**The minimum direct gap of crystals that contain molybdenum and the search for a specified value**

Calculations with HSE06@PBE, performed in GPAW for one candidate at a time, are used to find which of 10 crystals that contain molybdenum has a minimum direct gap of 1.197 eV to within 0.040 eV. The crystal structures used in these calculations had previously been relaxed with r2SCAN+rVV10.

Known values of the mean atomic mass are listed for each candidate in the table below.

| candidate | structure | mean atomic mass (u) |
|---|---|---|
| Mo2Te2SeS | P3m1 | 93.02 |
| Mo4Te4Se3S | Cm | 96.93 |
| Mo4Te5S3 | Cm | 93.17 |
| WMoSe4 | P-6m2 | 99.28 |
| WMo3Se8 | Pmm2 | 91.95 |
| WMoO6 | Pmn2_1 | 46.97 |
| WMo3O8 | Pmm2 | 49.97 |
| W2MoTe6 | P3m1 | 136.58 |
| WMoTeSe3 | Cm | 107.38 |
| W2MoS6 | P3m1 | 72.89 |

Among crystals that contain molybdenum, a higher mean atomic mass has in earlier results mostly gone with a smaller minimum direct gap, and the selection is guided accordingly.

1. The search begins with Mo4Te5S3, which gives 0.673 eV.
2. This is too low, so a crystal with a lower mean atomic mass is taken next. The choice is W2MoS6, with a mean atomic mass of 72.89 u, and it gives 2.050 eV.
3. The last two results, joined by a straight line, point to a mean atomic mass of about 85.45 u. Calculation for the nearest remaining candidate, WMo3Se8 with 91.95 u, returns 1.585 eV.
4. Since the result is too high, the search moves to a higher mean atomic mass. The candidate Mo2Te2SeS, whose mean atomic mass is 93.02 u, gives 1.379 eV.

The screening stops here without a result. Taken together, the computed values and the selection rule indicate a mean atomic mass between 93.02 u and 93.17 u for the wanted crystal, and none of the candidates still untried lies in that range. The value closest to the target of 1.197 eV was 1.379 eV, obtained for Mo2Te2SeS.